Matching a target transverse speed of sound among crystals of 5 elements

To identify which of 11 crystals of 5 elements has a transverse speed of sound of 1.54 km/s within 0.05 km/s, we calculate the candidates one at a time with PET-OMat-S+D3(BJ) in UPET 0.3.1.

We list the known mean atomic mass of all candidates below.

```
candidate        structure  mean atomic mass (u)
Zn3CdTe2SeS           P3m1                  84.3
CaYScTe2Se2           P2/m                  83.9
MgZn2Cd3Hg2Te8          C2                 119.6
YScAlInN4             P2/m                  41.5
Ga2B2Sb2AsP             Pm                  63.8
Zn4Be2Cd3Hg3S12         Cm                  66.8
Cd3HgTe2SeS             Cm                 113.0
Mg2ZnAl3Sb3Te3          Cm                  78.6
ZnCd8Hg3Se10S2          P1                 100.8
MgCdHg2SeS3             Pm                  89.1
AlGaIn4As3P3            Cm                  72.8
```

We rely on earlier results for crystals of 5 elements, in which a higher mean atomic mass mostly accompanies a lower transverse speed of sound, to select among the candidates.

For MgCdHg2SeS3, the first candidate, we obtain a transverse speed of sound of 1.65 km/s. Being above the target, this points to a crystal with a higher mean atomic mass, and ZnCd8Hg3Se10S2, at 100.8 u, yields 1.55 km/s. The result identifies this crystal as the one sought.